Calculations with PBEsol, run in Quantum ESPRESSO 7.5, are used to find the biaxial strain in the (0001) plane that gives MgZnO2 (R3m) a volume per atom of 11.93 Å³ within 0.02 Å³. Runs can be carried out at the following settings only: -0.75, 0, +0.75 and +1.5 %.

The first run, at 0 %, gives 11.82 Å³.

The value obtained is too low. Physically, stretching a crystal usually gives it more volume. The search accordingly proceeds to +1.5 %, with a result of 12.04 Å³.

From a straight line through the last two points, about +0.75 % is expected to meet the target. The nearest setting is +0.75 %, and it gives 11.93 Å³.

The target is 11.93 Å³, and this result falls within the tolerance. The search ends after three runs.